Finding a crystal with a target density among crystals that contain nitrogen

Among 9 crystals that contain nitrogen, we look for one whose density comes to 4.51 g/cm³, with a tolerance of 0.20 g/cm³. We compute the density candidate by candidate, using MACE-MPA-0 in MACE 0.3.16.

Each candidate comes with a known mean atomic mass, listed in the table below.

```json
[
  {"candidate": "Sc3TiN4", "structure": "Pm-3m", "mean atomic mass (u)": 29.8},
  {"candidate": "Zr2VN3", "structure": "Immm", "mean atomic mass (u)": 45.9},
  {"candidate": "InNi3N", "structure": "Pm-3m", "mean atomic mass (u)": 61.0},
  {"candidate": "HfWCN", "structure": "R3m", "mean atomic mass (u)": 97.1},
  {"candidate": "Ti2V2CN", "structure": "C2/m", "mean atomic mass (u)": 37.3},
  {"candidate": "Mn3Fe3Sn2N2", "structure": "P-4m2", "mean atomic mass (u)": 59.8},
  {"candidate": "VMoN", "structure": "I4_1md", "mean atomic mass (u)": 53.6},
  {"candidate": "TaNb3C2N2", "structure": "R-3m", "mean atomic mass (u)": 64.0},
  {"candidate": "ZrHfTi2N4", "structure": "Pmm2", "mean atomic mass (u)": 52.7}
]
```

To choose the next candidate, I rely on earlier results for crystals that contain nitrogen: those with a higher mean atomic mass mostly have a higher density.

Our first calculation treats Zr2VN3 and gives a density of 6.76 g/cm³.

This is above the target, so we pick a crystal with a lower mean atomic mass next: Sc3TiN4, with a mean atomic mass of 29.8 u. It gives 4.53 g/cm³.

The result falls within the tolerance, so this is the crystal the search is after.